### Dependence of the strain normal to the plane of HfPtS4 (P2/m) on biaxial strain in the (100) plane

A search was made for the biaxial strain in the (100) plane that brought the strain normal to the plane of HfPtS4 (P2/m) to 0.99 %, within 0.20 %, using calculations with PBE+D3(BJ) in GPAW 26.7.0. Runs were possible only at the following settings: -2, -1, +1 and +2 %.

At +1 %, the initial calculation yielded -0.89 %. The current value was too low, and because a crystal that is stretched in a plane usually gets thinner across it, the search turned to the side this implied. At -1 % the result was 0.87 %. This value satisfied the tolerance set for the target, and the search finished after two runs in total.